The task is to find the strain along [0001] under uniaxial stress that brings the band gap of Al2AsP (P3m1) to 2.355 eV, within 0.008 eV, with G0W0@PBE calculations in VASP 6.6.1. The geometries come from an earlier relaxation with PBEsol. Calculations are available only at -2.4, -1.6, -0.8 and 0 %.

At 0 %, the first run yields 2.415 eV.

The value from the first run, made at an extreme setting, exceeds the target. With the search thus confined to one side, -1.6 % follows and gives 2.372 eV.

Drawn through the last two runs, a straight line meets the target at about -2.23 %. The next run is at -2.4 %, the nearest setting, and gives 2.332 eV.

The search ends without a match. The settings -2.4 % and -1.6 % are neighbours whose results bracket the target of 2.355 eV, though both miss the tolerance. The closest result is that of -1.6 %, at 2.372 eV, and a linear estimate puts the target at about -1.94 %.